Calculations with r2SCAN+D3(BJ) in VASP are used to determine the biaxial strain in the (0001) plane at which the strain normal to the plane of Nb3WTeSe7 (P3m1) equals -0.50 %, within 0.05 %. Runs can be performed at -1.5, -0.75, +0.75 and +1.5 %, and at no other setting.

A first calculation at -1.5 % gives 0.54 %. It is known that a crystal that is stretched in a plane usually gets thinner across it. As the value was too high, the search moved to +0.75 %, and the result was -0.27 %. From a straight line through the two latest runs, the target lies at about +1.39 %. The nearest setting available is +1.5 %. It gives -0.50 %. This meets the target within the tolerance. In total, three runs were needed.